## Worked example: searching crystals that contain lithium for a given minimum optical phonon frequency

The task is to find, among 9 crystals that contain lithium, a crystal whose minimum optical phonon frequency is 429.74 cm⁻¹ within 8.00 cm⁻¹. Each candidate is computed in turn with WC in SIESTA. The table gives the known mean atomic mass of the candidates.

```
candidate            mean atomic mass (u)
LiAl (Fd-3m)                           17
LiIn (Fd-3m)                           61
Li2O (antifluorite)                    10
BaLi2Se2 (I4/mmm)                      62
LiAlO2 (R-3m)                          16
Li3Ti (Cu3Au type)                     17
Li2AuAsS4 (P-42m)                      52
Li2NbSe2 (P-4m2)                       53
Li2Lu (cubic Laves)                    63
```

Among crystals that contain lithium, earlier results show that the minimum optical phonon frequency is mostly lower where the mean atomic mass is higher. This rule guides the search.

To start, we take Li2Lu, which gives 86.16 cm⁻¹. As the value falls short of the target, the next candidate should have a lower mean atomic mass. This is Li2O, at 10 u, which gives 426.11 cm⁻¹. That result matches the target of 429.74 cm⁻¹, and the search stops after two runs.